**Finding a chosen density among crystals of space group Cm**

Among 9 crystals of space group Cm, one is wanted with a density of 9.17 g/cm³, give or take 0.20 g/cm³. The density comes from PET-OMat-S+D3(BJ) calculations in UPET 0.3.1, run for one candidate at a time. The table below gives the known mean atomic mass for each candidate.

\begin{tabular}{lr}
\hline
candidate & mean atomic mass (u) \\
\hline
Hf2TiVO8 & 48.6 \\
AlIn3P4 & 61.9 \\
W2MoTe3Se3 & 120.4 \\
In4Se3S & 91.0 \\
Al6Ga2P7N & 33.3 \\
ScAlIn2N4 & 44.7 \\
Ga4Se3S & 68.5 \\
Al4Se3S & 47.1 \\
W4TeSe7 & 118.0 \\
\hline
\end{tabular}

As a guide, earlier results show that crystals of space group Cm with a higher mean atomic mass mostly have a higher density.

A first calculation for AlIn3P4 yields a density of 4.27 g/cm³. The value falls short, so the search turns to W2MoTe3Se3, whose mean atomic mass is higher at 120.4 u. Its result is 9.09 g/cm³. That is close enough to 9.17 g/cm³, which makes this the crystal the search was after.